Which of 12 crystals of the Cu3Au type has a shear modulus of 84.8 GPa, within 6.0 GPa? We calculate the shear modulus candidate by candidate with PBEsol in VASP. The following table gives the mean nearest-neighbour distance of the candidates, as obtained in earlier calculations.

| candidate | mean nearest-neighbour distance (Å) |
|---|---|
| Sr3Ca | 4.105 |
| Mn3Si | 2.502 |
| MnCo3 | 2.429 |
| Mg3In | 3.148 |
| ZrIn3 | 3.137 |
| GaNi3 | 2.495 |
| ZrIr3 | 2.783 |
| Li3Ag | 2.838 |
| NiPd3 | 2.680 |
| PtRh3 | 2.696 |
| Ti3Al | 2.829 |
| Pd3Pt | 2.744 |

Among crystals of the Cu3Au type, a larger mean nearest-neighbour distance has mostly gone together with a lower shear modulus in earlier results, and the search makes use of this.

For Sr3Ca, the first candidate, we obtain a shear modulus of 6.7 GPa. This is too low, so we take a crystal with a smaller mean nearest-neighbour distance next: Mg3In, whose mean nearest-neighbour distance is 3.148 Å. It gives 20.8 GPa. The result lies below the target. We move to a smaller mean nearest-neighbour distance and choose NiPd3 (2.680 Å), which yields 68.9 GPa. A straight line through the two latest results points to a mean nearest-neighbour distance near 2.525 Å. Of the candidates left, Mn3Si (2.502 Å) fits best. It gives 75.8 GPa. To raise the result, we pick MnCo3, whose mean nearest-neighbour distance is smaller at 2.429 Å. The calculation gives 164.9 GPa. To lower the result, we pick GaNi3, whose mean nearest-neighbour distance is larger at 2.495 Å. The calculation gives 85.2 GPa. The result lies within the tolerance. We take this crystal as the answer and end the search.